# Finding the biaxial strain in the (111) plane that gives K2NaAlF6 (Fm-3m) a chosen minimum direct gap

The aim is to find the biaxial strain in the (111) plane at which the minimum direct gap of K2NaAlF6 (Fm-3m) reaches 9.141 eV, within 0.010 eV. Calculations with HSE06@PBE in GPAW are used to answer this. The crystal structures had been relaxed with PBE before these calculations. At settings other than -0.75, 0, +0.75 and +1.5 %, no runs could be done.

The first run, at +0.75 %, gives 9.009 eV. The value is too low. Since a single run does not show the direction, a second run follows at 0 %, giving 9.085 eV. A straight line through the last two runs reaches the target at about -0.55 %. The nearest available setting is -0.75 %, which gives 9.138 eV. The difference from the target is within the tolerance, and the search was complete after three runs.